### A screen of crystals that contain molybdenum by bulk modulus

Which of 15 crystals that contain molybdenum has a bulk modulus of 224 GPa, within 1 GPa? The bulk modulus was calculated for one candidate at a time with PET-OMat-S+D3(BJ) in UPET.

The mean nearest-neighbour distance of each candidate is known from earlier calculations and is listed in the table below.

| candidate | structure | mean nearest-neighbour distance (Å) |
|---|---|---|
| W3MoTe2SeS5 | Pm | 2.4646 |
| Mo2TeSe3 | P-6m2 | 2.5606 |
| MoTeSe | Pnma | 2.5899 |
| W3MoTeSe4S3 | Pm | 2.4741 |
| W3MoTe2Se3S3 | Pm | 2.4914 |
| WMo2Te3Se3 | Cm | 2.5952 |
| WMoTe4 | Cm | 2.7176 |
| MoTeS | R3m | 2.5158 |
| WMo3S8 | P6_3/mmc | 2.3988 |
| MoTeSe | Cm | 2.5922 |
| WMoTe4 | C2/m | 2.7178 |
| Al6MoO12 | R-3 | 1.8713 |
| WMo4S10 | Cm | 2.3985 |
| Mo4Te3Se4S | P3m1 | 2.5577 |
| MoSe2 | P6_3/mmc | 2.5255 |

In earlier results for crystals that contain molybdenum, crystals with a larger mean nearest-neighbour distance have mostly shown a lower bulk modulus. This observation is used to choose among the candidates. Starting with MoTeSe (Cm), the result is 54 GPa. The value lies below the target. WMo4S10, whose mean nearest-neighbour distance is smaller at 2.3985 Å, is therefore calculated next and gives 58 GPa. As the result falls short of the target, the search moves to a smaller mean nearest-neighbour distance. The next candidate, Al6MoO12 (1.8713 Å), yields 224 GPa. This crystal meets the target within the tolerance and is the one sought.